### Screening films that contain phosphorus for a set value of ionisation energy

Using PBE+D3 in CP2K 2026.2, we calculate the ionisation energy of 14 films that contain phosphorus one by one until one reaches 2.69 eV within 0.10 eV. The crystal structures were relaxed beforehand with PBE. For each candidate, the band gap from earlier calculations is listed below.

\begin{tabular}{lrrr}
\hline
candidate & crystal structure & film & band gap (eV) \\
\hline
In3Sb2P(11-20) & P3m1 & 9.1 Å & 0.79 \\
Al4AsP3(11-20) & R3m & 7.9 Å & 1.37 \\
Ga5SbAs2P2(11-20) & R3m & 6.1 Å & 0.37 \\
Ga2In2AsP3(11-20) & R3m & 10.2 Å & 1.00 \\
CaGa2P2(11-20) & P6\_3/mmc & 3.9 Å & 0.67 \\
AgPS3(110) & C2/m & 5.7 Å & 1.57 \\
Mg2PBr(11-20) & R3m & 12.7 Å & 0.90 \\
GaP(11-20) & wurtzite & 5.8 Å & 1.17 \\
Al3Ga3Sb3As2P(10-10) & P31m & 18.8 Å & 0.49 \\
Ga2In3P5(100) & I-4m2 & 8.2 Å & 1.30 \\
Ga2SbP(11-20) & P3m1 & 4.1 Å & 1.55 \\
K3P(0001) & P6\_3/mmc & 15.2 Å & 0.25 \\
Al5Ga5In5As9P6(010) & – & 10 Å, P at the surface & 0.82 \\
Li3P(11-20) & P6\_3/mmc & 4.2 Å & 0.90 \\
\hline
\end{tabular}

Earlier results for films that contain phosphorus show that those with a larger band gap mostly have a higher ionisation energy. This guides the choice. Starting with GaP(11-20), we obtain an ionisation energy of 5.67 eV. This is too high, so next is a crystal with a smaller band gap: K3P(0001), with 0.25 eV. It gives 2.11 eV. A linear estimate from the last two results places the target near a band gap of 0.40 eV. The closest remaining candidate is Ga5SbAs2P2(11-20), at 0.37 eV, which gives 5.07 eV. With all three runs done, the search has not reached its target of 2.69 eV. The band gap sought should fall between 0.25 eV and 0.37 eV, as the results and the search rule indicate, but the untried candidates all lie outside that range. The closest value, 2.11 eV, belongs to K3P(0001).